## What pressure gives HfWO5 (I4mm) the density we want?

We want the pressure at which HfWO5 (I4mm) has a density of 5.45 g/cm³, to within 0.02 g/cm³, and we find it with PBE calculations in VASP. Only 0, 2.5, 5 and 10 GPa are available as settings for the runs.

The search opens at 0 GPa, with a result of 5.36 g/cm³. With the current value too low, we can use a simple physical fact. Pressure raises the density. Following this, the search moves to 5 GPa and obtains 5.57 g/cm³. The last two runs, joined by a straight line, reach the target at roughly 2.1 GPa. So the next run is at 2.5 GPa, the nearest setting available, giving 5.46 g/cm³. This is close enough to the target of 5.45 g/cm³, and the search stops.